**Finding a suitable electronic permittivity among crystals of space group R-3m**

We have 14 crystals of space group R-3m and want one whose electronic permittivity is 2.36, give or take 0.20. The electronic permittivity is calculated with the unnamed plane-wave code at the r2SCAN level, one crystal at a time.

The table below lists the band gap of each candidate, taken from earlier calculations.

<table>
<tr><th>candidate</th><th>band gap (eV)</th></tr>
<tr><td>YAuS2</td><td>2.139</td></tr>
<tr><td>BaSrO2</td><td>3.030</td></tr>
<tr><td>KLuS2</td><td>2.702</td></tr>
<tr><td>Cs2Pb2O3</td><td>1.636</td></tr>
<tr><td>LiAlO2</td><td>7.467</td></tr>
<tr><td>NaYS2</td><td>2.709</td></tr>
<tr><td>BaSrTe2</td><td>2.033</td></tr>
<tr><td>LiBiS2</td><td>1.765</td></tr>
<tr><td>Cs2BrCl</td><td>5.062</td></tr>
<tr><td>Ca2AuBrO2</td><td>3.253</td></tr>
<tr><td>Cs2BrF</td><td>4.974</td></tr>
<tr><td>Ba3P2O8</td><td>5.936</td></tr>
<tr><td>GaCuO2</td><td>1.296</td></tr>
<tr><td>KBiTe2</td><td>1.411</td></tr>
</table>

A helpful pattern from earlier results on crystals of space group R-3m is that a larger band gap usually comes with a lower electronic permittivity. We follow it when choosing. We begin with YAuS2, which gives an electronic permittivity of 5.59. Too high. Following the rule of thumb, we move to a larger band gap and try Cs2BrCl (5.062 eV), which gives 2.39. That is close enough to the target of 2.36, so the search ends with this crystal.